Finding a suitable volume per atom among crystals of two elements

Which of 12 crystals of two elements has a volume per atom of 16.14 Å³, within 1.00 Å³? To answer this, we calculate the volume per atom with PBE in the unnamed code, one candidate at a time.

The table below gives the known mean atomic mass of each candidate.

| candidate | structure | mean atomic mass (u) |
|---|---|---|
| BiH2 | P6/mmm | 70.3 |
| SiSn5 | P-3m1 | 103.6 |
| YRh | CsCl type | 95.9 |
| BaMo | Cmcm | 116.6 |
| B3C | Im-3m | 11.1 |
| HgH | Cmce | 100.8 |
| TaO5 | P6/mmm | 43.5 |
| NiN2 | fluorite | 28.9 |
| Al2Cu3 | P-3m1 | 48.9 |
| Nb3Sn | I4/mmm | 99.4 |
| Be5Sn | P-6m2 | 27.3 |
| Lu3F2 | Pm-3m | 112.6 |

Among crystals of two elements, earlier results show a general pattern: where the mean atomic mass is higher, the volume per atom is mostly larger as well. This helps guide the search.

The first candidate is Be5Sn, with a volume per atom of 12.74 Å³. As the value falls short of the target, a crystal with a higher mean atomic mass is chosen next. This is TaO5, at 43.5 u, and the result is 15.62 Å³. That is close enough to 16.14 Å³, and the search ends with this crystal.